# Searching over biaxial strain in the (001) plane for a target strain normal to the plane in MgHgS2 (P-4m2)

Here we search for one setting. What biaxial strain in the (001) plane brings the strain normal to the plane of MgHgS2 (P-4m2) to -1.64 %? We accept any result within 0.30 %. The runs use VASP with r2SCAN. The answer must come from the settings we can actually run. Those are -2, -1, +1 and +2 %, and only those.

We begin with a run at -1 %. It returns 1.52 %.

So far the value is too high. Since a crystal that is stretched in a plane usually gets thinner across it, the search moves to +2 %. That run gives -3.20 %.

Fit a straight line to the last two points. The target falls at roughly +1.0 %. So we run at +1 %, the nearest setting. We get -1.59 %.

That is within the tolerance, so the search ends.